Our aim is a formation energy of -0.4751 eV/atom for Ga8As7P (Cm), within 0.0070 eV/atom. The setting to vary is the share of Ga replaced by Al, and each run is a revPBE calculation in GPAW. Runs can be done at 0, 25, 62.5, 75 and 100 %, but not at any setting in between or beyond.

The search begins at 62.5 %, with a result of -0.4529 eV/atom. That is too high, and one run does not show which way to go, so a second run is made at 100 %. It gives -0.5105 eV/atom. Drawing a straight line through the last two points puts the target near 77 %, so we run at 75 %, the closest setting available, and get -0.4703 eV/atom. That meets the target of -0.4751 eV/atom. The search is complete after three runs.